Adjustment of strain along [100] under uniaxial stress toward a set volume per atom for Ta2O5 (Cmmm)

The aim was to find the strain along [100] under uniaxial stress at which the volume per atom of Ta2O5 (Cmmm) reached 14.47 Å³, within 0.02 Å³. Calculations with SevenNet-0 in SevenNet were used. Runs were possible only at 0, +1.5, +3 and +4.5 %.

The search started at 0 %, which gave 14.15 Å³. The value so far was too low. Since stretching a crystal usually gives it more volume, the next run used +1.5 %, which gave 14.24 Å³.

From a straight line through the last two points, the target lay at about +5.3 %. A run at the nearest available setting, +4.5 %, returned 14.46 Å³. As this lay within the tolerance, the search stopped here, having used three runs.